**Looking through crystals that contain indium for a given band gap**

The question is which of 13 crystals that contain indium reaches a band gap of 1.498 eV within 0.100 eV. Each candidate gets its own rSCAN calculation in VASP. Before these calculations I relaxed the structures with PBEsol.

For each candidate the table gives the known mean atomic mass.

```
candidate   structure  mean atomic mass (u)
In2O3            Pbcn                 55.53
Sc2AlInO6       P-6m2                 32.77
GaInN2         P6_3mc                 53.14
Sc2In2BN5         R3m                 40.04
GaInBiSb          R3m                128.82
Mg2Al3InO8         Cm                 26.60
InCoNi           P3m1                 77.48
Mn6InSnC2      P4/mmm                 58.72
AlInSbAs         Pmm2                 84.62
La2ScInO6       Fm-3m                 53.36
Al2InAsP2        P3m1                 50.94
GaInN2          P-4m2                 53.14
GaInO3            R3c                 46.51
```

Earlier results for crystals that contain indium show that those with a higher mean atomic mass mostly have a smaller band gap. I use this to guide the choice. Starting with GaInO3, I obtain a band gap of 2.369 eV. That is too high, so I take a crystal with a higher mean atomic mass: In2O3, with 55.53 u. It gives 1.552 eV. That matches the target of 1.498 eV, so the search ends here after two runs.